Finding the pressure that gives Si3N4 (P31c) its wanted volume per atom

The aim is to find the pressure at which Si3N4 (P31c) attains a volume per atom of 10.60 Å³, to within 0.01 Å³. Calculations with PBE in VASP provide the answer. We restrict the runs to 0, 1.5, 3 and 6 GPa, and no intermediate settings are computed.

A first run at 6 GPa returns 10.40 Å³.

The current result is too low, and pressure lowers the volume per atom. The next run therefore uses 1.5 GPa and yields 10.60 Å³.

With this result inside the tolerance, the search concludes.